## How the lattice parameter c of C (R-3m) depends on pressure: status of the search

For C (R-3m), I want to know at which pressure the lattice parameter c equals 19.652 Å to within 0.040 Å. I run SIESTA 5.4.2 with optB88-vdW at a series of settings to find out. Runs are possible only at 0, 1, 2, 3 and 4 GPa, so the answer has to come from these settings.

At 0 GPa I get 19.842 Å.

The value so far was too high. Since pressure usually shortens the lattice parameters, I moved to 1 GPa, on the side this points to, and obtained 19.674 Å. With that, the target of 19.652 Å is met within the tolerance, after two runs in total.